Finding a crystal with the wanted volume per atom among crystals that contain gallium

Using PBE+D3(BJ) in Quantum ESPRESSO, I went through 9 crystals that contain gallium one at a time to find one with a volume per atom of 22.851 Å³, allowing 0.600 Å³.

For every candidate the mean atomic mass was already available, as listed below.

```
candidate   structure  mean atomic mass (u)
GaSe         P6_3/mmc                 74.35
Ga4In4Se7S       P3m1                 82.69
GaN         rock salt                 41.87
Ga2CdSnO6       P-3m1                 46.66
GaAlSb2         P-4m2                 85.06
GaInSe2           R3m                 85.62
GaAlAs2         P-4m2                 61.64
GaInO2           P4mm                 54.14
AlGaIn2N4        Pmm2                 47.80
```

Among crystals that contain gallium, earlier results showed mean atomic mass and volume per atom mostly rising together: a higher mean atomic mass usually meant a larger volume per atom. This guided the choice.

First I calculated GaSe. Its volume per atom was 24.547 Å³.

Too high, so I moved to a lower mean atomic mass and tried GaInO2, whose mean atomic mass is 54.14 u. The result was 15.259 Å³.

That was too low, so I took a crystal with a higher mean atomic mass next: GaAlAs2, with a mean atomic mass of 61.64 u. It gave 22.858 Å³.

The result was within the tolerance, so the search among the crystals ended here after three runs.